This section finds the biaxial strain in its plane that gives CdI2 (single layer) a band gap of 3.572 eV. The tolerance is 0.006 eV. HSEsol calculations in VASP are used. The crystal structures were relaxed beforehand with PBEsol. The available settings are 0, +1, +2 and +4 %. No other settings can be run.

The first run, at 0 %, gives 3.442 eV. The first run used a setting at one end of the range. Its result was too low. Only settings on one side remain, so the next run uses +1 %. It gives 3.478 eV. Drawing a straight line through the last two results gives about +3.6 %. At +4 %, the nearest setting, the result is 3.569 eV. That is close enough to 3.572 eV. No further runs are needed.